# Matching a wanted defect formation energy among point defects in crystals that contain titanium

To find a defect formation energy of 2.90 eV, within 0.20 eV, among 14 point defects in crystals that contain titanium, we calculate the defect formation energy of single candidates in turn, with MACE-MPA-0 in MACE. The outward shift of the neighbours of each candidate is known from earlier calculations and is listed below.

| candidate | crystal structure | defect | mean outward shift of neighbours (Å) |
|---|---|---|---|
| Ti | hcp | Ti vacancy, cell of 35 atoms | 0.0 |
| Ti3TaSi4 | Pmmm | Ti vacancy (site 3 of 3), cell of 31 atoms | -0.1 |
| TiSi2C3 | I-4m2 | Ti vacancy, cell of 53 atoms | 0.3 |
| Ti2Ga2PtRh | P-6m2 | Ga-on-Ti antisite, cell of 36 atoms | 0.0 |
| Zr2HfTiO8 | I-4 | O vacancy (3-fold site), cell of 23 atoms | 0.1 |
| ZrTiSi4 | F222 | Si vacancy (next to 9 Si, 2 Ti and 3 Zr), cell of 35 atoms | 0.0 |
| TiFeB2 | Pmn2_1 | B vacancy (9-fold site), cell of 31 atoms | 0.0 |
| TiTaAl6 | P4/mmm | Al vacancy (next to 8 Al and 4 Ti), cell of 31 atoms | 0.0 |
| HfTi2GeO8 | Pmmm | Ti vacancy (site 2 of 2), cell of 35 atoms | 0.2 |
| Zr2HfTiN4 | Pmm2 | Zr-on-Hf antisite, cell of 32 atoms | 0.0 |
| TiNbC2 | R-3m | Ti-on-Nb antisite, cell of 28 atoms | 0.0 |
| Zr2Hf2TiN5 | C2/m | Hf vacancy, cell of 29 atoms | 0.1 |
| ZrTi2Pb3O9 | Cmm2 | O vacancy (next to 1 Ti), cell of 29 atoms | 0.0 |
| Ti4C3N | Pm-3m | N vacancy, cell of 31 atoms | 0.1 |

A useful guide comes from earlier results for point defects in crystals that contain titanium. Those with a larger outward shift of the neighbours mostly have a higher defect formation energy, so we pick candidates with this in mind.

We begin with the Zr-on-Hf antisite in Zr2HfTiN4, for which the calculation gives 0.29 eV. This is too low, so we turn to a crystal with a larger outward shift of the neighbours: the Hf vacancy in Zr2Hf2TiN5, whose outward shift of the neighbours is 0.1 Å. It gives 2.75 eV. That is close enough to the target of 2.90 eV, so this crystal is our answer.